The search ran over 15 crystals of space group P-6m2, looking for a density of 1.5 g/cm³ within 0.3 g/cm³. Candidates were calculated one after another with PBE in the unnamed code. This was the mean atomic mass we already knew for each candidate:

```
candidate,mean atomic mass (u)
Li2W,65.91
In2SiH2,51.95
Be2TeI,68.13
NaH2,8.34
Ag3B,83.61
Ti2SeS,51.69
B2SbI3,87.35
Hg2O,139.06
V,50.94
CsAgAs,105.23
ZrH4,19.05
ScSn3Se,96.01
Zr2Br3Cl,76.27
Li2P,14.95
SnPb2O3,96.85
```

For crystals of space group P-6m2, earlier results suggested that when the mean atomic mass was higher, the density was mostly higher too. That steered the choice.

First up was Hg2O. Its density was 9.5 g/cm³. Since the result was above the target, we moved to a lower mean atomic mass and took Li2P (14.95 u), which gave 1.3 g/cm³. So this was the crystal we had been looking for.